Here we go through 11 crystals that contain nitrogen, calculating the density of one at a time with PBE in the unnamed plane-wave code, until one reaches 3.28 g/cm³ within 0.20 g/cm³. Below, each candidate is shown with its mean atomic mass, which is known beforehand.

| candidate | mean atomic mass (u) |
|---|---|
| Hf4N (Cmce) | 145.59 |
| ZrNb2N4 (C2/m) | 47.58 |
| AlN (wurtzite) | 20.49 |
| LiGeN (Immm) | 31.19 |
| Rb3N2 (P4/mmm) | 56.88 |
| Mg3ZrN2 (I4/mmm) | 32.03 |
| Si2N (P4/mmm) | 23.39 |
| ZrRuN2 (P4/mmm) | 55.08 |
| Zn2Sn5N (P-3m1) | 92.29 |
| Cu3N (ReO3 type) | 51.16 |
| Y2Be2N (P-3m1) | 41.97 |

Earlier work on crystals that contain nitrogen shows that their densities mostly grow with their mean atomic masses, so the mean atomic mass of a candidate is a fair guide to its density.

For ZrNb2N4, the first candidate, the density is 6.35 g/cm³. This is too high, so we go to a crystal with a lower mean atomic mass: AlN, whose mean atomic mass is 20.49 u. It gives 3.20 g/cm³. So this is the crystal that matches the target of 3.28 g/cm³, and the search ends.